Among 9 crystals of space group P1 that contain phosphorus, we look for one with a Debye temperature of 493 K, within 10 K, calculating each candidate separately with MACE-MPA-0+D3(BJ) in MACE 0.3.16.

The table lists the mean nearest-neighbour distance of each candidate, taken from earlier calculations.

| candidate | mean nearest-neighbour distance (Å) |
|---|---|
| Be2SiGeAsP3 | 2.18 |
| Hg2GeSnAsP3 | 2.42 |
| TiVP4O14 | 1.57 |
| Al4Ga2Sb3AsP2 | 2.43 |
| Al3Ga2InAs2P4 | 2.39 |
| Al4Ga2SbAs3P2 | 2.40 |
| Hg2GeSnAs3P | 2.46 |
| Al2GaSbAsP | 2.42 |
| Be2SiGeAs3P | 2.21 |

Within crystals of space group P1 that contain phosphorus, those with a larger mean nearest-neighbour distance have mostly shown a lower Debye temperature in earlier results, and this guides the search.

1. First in line is Al2GaSbAsP, with a calculated value of 337 K.
2. This is too low, so a crystal with a smaller mean nearest-neighbour distance is tried next: Be2SiGeAsP3, whose mean nearest-neighbour distance is 2.18 Å. It gives 494 K.

This is the crystal that was sought, and no further candidates need to be checked.